We look for the biaxial strain in the (100) plane that brings the density of ZnH2SO5 (P-1) to 3.49 g/cm³, within 0.01 g/cm³, using r2SCAN calculations in VASP 6.6.1. Runs are possible only at the following settings: -3.6, -2.4, -1.2 and 0 %.

The search starts at 0 %, which gives 3.41 g/cm³. -2.4 % is chosen next, because the value is too low and stretching a crystal usually lowers its density. It gives 3.51 g/cm³. The target lies between the results at -2.4 % and 0 %, so the next run is at -1.2 %. It gives 3.46 g/cm³. Result: no setting qualifies. The neighbours -2.4 % and -1.2 % bracket 3.49 g/cm³ without reaching the tolerance. -2.4 % is nearer, with 3.51 g/cm³. On a straight line between them, 3.49 g/cm³ is reached at about -1.9 %.